Finding the share of Si replaced by Ge at which Zr4Pd3PtSi4 (Pm) reaches a wanted density

For Zr4Pd3PtSi4 (Pm), we ask which share of Si replaced by Ge gives a density of 9.293 g/cm³, with a tolerance of 0.050 g/cm³, and answer it with PBE runs in the unnamed plane-wave code. Runs can be performed at 0, 25, 50, 75 and 100 %, but not at any intermediate setting.

Our first run is at 75 % and gives 9.059 g/cm³.

That is below the target. A second run, at 25 %, gives 8.540 g/cm³ and shows the direction.

A straight line through the last two runs reaches the target at about 98 %. The nearest available setting, 100 %, gives 9.313 g/cm³.

This lies within the tolerance, which completes the search.

Below is a summary of every run so far, listed in the order they were done.

<table>
<tr><th>share replaced (%)</th><th>density (g/cm³)</th></tr>
<tr><td>75</td><td>9.059</td></tr>
<tr><td>25</td><td>8.540</td></tr>
<tr><td>100</td><td>9.313</td></tr>
</table>